# Finding the pressure that gives TaNi2 (I4/mmm) a chosen lattice parameter a

The question here is which pressure brings the lattice parameter a of TaNi2 (I4/mmm) to 3.1351 Å within 0.0020 Å. It is answered with PBEsol calculations in VASP. The choice is limited to 0, 3, 6 and 9 GPa, because runs were possible only at these settings.

At 9 GPa, the first calculation gives 3.0962 Å. Up to this point the value was too low. It is known that pressure usually shortens the lattice parameters, so the search moved to 6 GPa and obtained 3.1084 Å. The last two runs give a linear estimate of about -0.6 GPa. The nearest setting to this is 0 GPa, where the result is 3.1353 Å. The result lies close enough to 3.1351 Å to count as a match, and the search stopped here.